## Tuning the mean nearest-neighbour distance of TaNb3O8 (C2/m) through the strain along [100] under uniaxial stress

In this exercise we ask at which strain along [100] under uniaxial stress the mean nearest-neighbour distance of TaNb3O8 (C2/m) reaches 2.025 Å, within 0.001 Å. We answer the question with MACE-MPA-0 calculations in MACE. For this task, the runs have been set up at -2, -1, 0, +1 and +2 % and at no other settings.

Our first run is at 0 %, and it comes out at 2.021 Å. Since the value is too low and stretching a crystal usually moves its atoms apart, there is no need to test settings on the other side. The next run, at +2 %, produces 2.028 Å. A straight line through the last two runs reaches the target at about +1.1 %. The nearest available setting is +1 %, and it gives 2.024 Å. The result is within the accepted tolerance, so we can stop.